# Selecting a crystal by density from crystals of space group Pnma that contain oxygen

Candidates come from a set of 15 crystals of space group Pnma that contain oxygen, and MACE-MPA-0 calculations in MACE give the density of each in turn until one reaches 8.949 g/cm³, within 0.200 g/cm³. For all candidates, the mean atomic mass is available beforehand, as listed below.

```
candidate  mean atomic mass (u)
CaCO3                     20.02
CaGeO3                    32.14
LaLuO3                    72.38
LaInO3                    60.35
SnPbO3                    74.78
CdAl2O4                   32.91
CaSiO3                    23.23
Na3PO4                    20.49
SrCaO2                    39.92
ZrGeO3                    42.37
GaInO3                    46.51
SiO2                      20.03
Cs3ClO                    90.04
CaHfO3                    53.31
Y2ZrO5                    43.63
```

For crystals of space group Pnma that contain oxygen, earlier results indicate that the mean atomic mass and the density mostly rise together. The search therefore picks candidates by their mean atomic mass. We start with LaLuO3, which gives 8.217 g/cm³. This is too low, so the next candidate has a higher mean atomic mass: SnPbO3, at 74.78 u. It gives 8.862 g/cm³. The search therefore ends with this crystal as the one sought.